The question here is at which pressure the maximum zone-centre phonon frequency without LO shift of Cs2PbCl6 (Fm-3m) comes to 270 cm⁻¹, to within 2 cm⁻¹. Calculations with PBE in Quantum ESPRESSO are used to find it. Keep in mind that runs are possible at 0, 1.5, 3 and 6 GPa and at no other settings.

Our starting point is 0 GPa. There the result is 248 cm⁻¹.

Since the first run sat at an extreme setting and gave too low a value, only one direction is left to search. The next run used 1.5 GPa. It gave 259 cm⁻¹.

By a linear estimate through the last two runs, the target lies near 3.0 GPa. The run at 3 GPa, the nearest available setting, gives 270 cm⁻¹.

This is within the tolerance, so the search ends here.

To close, the runs are set out below in the sequence in which they were done.

| pressure (GPa) | max. phonon at Γ, no LO shift (cm⁻¹) |
|---|---|
| 0 | 248 |
| 1.5 | 259 |
| 3 | 270 |